**BeSe (zinc blende): finding the biaxial strain in the (111) plane for a given density**

Task: determine the biaxial strain in the (111) plane for which the density of BeSe (zinc blende) equals 4.45 g/cm³ to within 0.01 g/cm³, using PET-OMat-S+D3(BJ) calculations in UPET. Restrict the search to -3, -2, -1 and 0 %, since these are the only settings at which runs can be carried out.

Starting at -2 %, the calculation gives 4.52 g/cm³.
The value so far is too high. Since stretching a crystal usually lowers its density, the next setting to try is -1 %, which gives 4.45 g/cm³.
That lies within the tolerance, and the search is complete after two runs.